### Tuning the volume per atom of AlInCu2O4 (P2/m) by pressure

The workflow varies the pressure for AlInCu2O4 (P2/m). It stops when the calculated volume per atom is within 0.020 Å³ of 11.414 Å³. All runs use PBEsol in VASP 6.6.1. The available settings are limited to 0, 1.5, 3 and 4.5 GPa.

A first calculation is made at 3 GPa. It returns 11.522 Å³.

The current value is too high. It is known that pressure lowers the volume per atom. The search therefore moves to 4.5 GPa, which gives 11.415 Å³. This meets the tolerance. The workflow ends the search.